The question: at which biaxial strain in the (001) plane does the minimum direct gap of GeO2 (rutile) reach 1.323 eV, within 0.020 eV? We answer it with PBE calculations in VASP 6.6.1. The setting is limited to a fixed set. It can take -3, -2, -1 and 0 %, and nothing in between.

Starting at 0 % gives 1.201 eV. As the first run was made at an end of the range and fell short, there is just one direction left to explore. Trying -2 % gives 1.376 eV. A straight line through the last two runs reaches the target at about -1.4 %. The nearest available setting is -1 %. It gives 1.280 eV. No setting meets the target. -2 % and -1 % are neighbours, and 1.323 eV lies between their results. Neither result is within the tolerance. The closest is -1 %, with 1.280 eV. A straight line between the two results reaches 1.323 eV at about -1.4 %.